# Control of density in ZrHfPb2O6 (P4mm) by biaxial strain in the (001) plane

At which biaxial strain in the (001) plane does the density of ZrHfPb2O6 (P4mm) reach 8.67 g/cm³, within 0.01 g/cm³? This is answered by calculations with MACE-MPA-0 in MACE. Only the settings -0.5, 0, +0.5 and +1 % can be computed.

At 0 %, the starting point, the result is 8.71 g/cm³. So far the value is too high. It is known that stretching a crystal usually lowers its density. The search therefore moves to +1 %, with the result 8.62 g/cm³. A straight line through the last two points puts the target near +0.44 %. We run at +0.5 %, the nearest available setting, and obtain 8.67 g/cm³. This agrees with the target of 8.67 g/cm³ to within the tolerance, which ends the search after three runs.